The density of Ti3InN (Pm-3m) as a function of share of Ti replaced by Co

The aim was to find the share of Ti replaced by Co at which the density of Ti3InN (Pm-3m) came to 8.7 g/cm³, within 0.2 g/cm³. The runs used PBEsol in the unnamed plane-wave code. Only a fixed set of settings was available for the simulations: 0, 16.7, 66.7, 83.3 and 100 %.

The first run, at 100 %, gave 9.3 g/cm³. Since the first run, at one end of the settings, had landed too high, the remaining candidates all lay on one side of it. The calculation at 83.3 % followed and returned 8.7 g/cm³. This matched 8.7 g/cm³ closely enough, and the search was complete.